Question: at what biaxial strain in the (001) plane is the in-plane stress of Co3NiSi8 (C2/m) equal to -2.80 GPa, within 0.30 GPa? Method: PBE calculations with CP2K 2026.2. The choice is limited to -1, -0.5, +0.5 and +1 %, the only settings at which runs can be made.

We start at -0.5 % and get -1.36 GPa.

Because more stretching needs more tensile stress, a value that is too high points to -1 %. That run gives -2.74 GPa. That is close enough to -2.80 GPa, so we stop.